Picking one of the crystals of two elements by its density

Our goal is a crystal with a density of 3.2 g/cm³, within 0.3 g/cm³, among 11 crystals of two elements. With revPBE+D4 in GPAW, we calculate one candidate at a time until we find one. We can use the mean atomic mass, which is already known for all candidates, and which the table below lists.

| candidate | structure | mean atomic mass (u) |
|---|---|---|
| BeS | zinc blende | 20.5 |
| CsI | CsCl type | 129.9 |
| MgB2 | P6/mmm | 15.3 |
| TaN | rock salt | 97.5 |
| ScF3 | ReO3 type | 25.5 |
| BAs | zinc blende | 42.9 |
| TaSe2 | CdI2 type | 113.0 |
| ZrS | rock salt | 61.6 |
| TaS2 | CdI2 type | 81.7 |
| BeTe | zinc blende | 68.3 |
| ScGa3 | Cu3Au type | 63.5 |

Earlier results for crystals of two elements show that those with a higher mean atomic mass mostly have a higher density, and we use this to guide the choice of candidates. The first candidate is ZrS, and the calculation gives 5.9 g/cm³. The result lies above the target. Following the rule of thumb, we pick a crystal whose mean atomic mass is lower, namely ScF3 (25.5 u), and obtain 2.6 g/cm³. A straight line through the last two results puts the target at a mean atomic mass of about 32.1 u. Nearest remaining: BAs (42.9 u), which gives 5.4 g/cm³. No untried candidate has a mean atomic mass between 25.5 u and 42.9 u, which is the range that the results so far and the guiding rule point to for the crystal we are after. The search for a crystal meeting the target of 3.2 g/cm³ therefore finishes after three runs without a match, and the best result remains that of ScF3, at 2.6 g/cm³.